The target here is a minimum direct gap of 4.88 eV for LaAlO3 (cubic perovskite), accepted within 0.01 eV. Runs at different values of the shear strain between [001] and [110] are calculated with G0W0@PBEsol in VASP until one meets it. The calculations start from structures that were relaxed earlier with PBE. No run can be made at settings other than 0, +1.12, +2.25 and +3.38 %.

The first run, at 0 %, gives 5.04 eV. With the first run at the edge of the available settings already too high, the search can only continue in one direction. It proceeds to +2.25 %, where the result is 4.93 eV.

From the last two runs, a linear estimate puts the target at about +3.3 %. The run is made at +3.38 %, the nearest available setting, and gives 4.88 eV. That is close enough to the target of 4.88 eV, and the search stops after three runs.